For CoPtO2 (R-3m), we look for the pressure at which the lattice parameter a comes to 2.7875 Å within 0.0010 Å. All runs use PBEsol and are done in SIESTA 5.4.2. Runs can be done at 0, 1.5, 3 and 4.5 GPa, but not at any setting in between or beyond.

A first calculation at 0 GPa yields 2.8073 Å. The value we have is too high, and we know that pressure usually shortens the lattice parameters. That points us to 1.5 GPa. This run gives 2.8011 Å. A linear estimate from the last two runs points to about 4.8 GPa. We use 4.5 GPa, the nearest setting we can run, and obtain 2.7881 Å. That is close enough to the target of 2.7875 Å, so the search ends after three runs.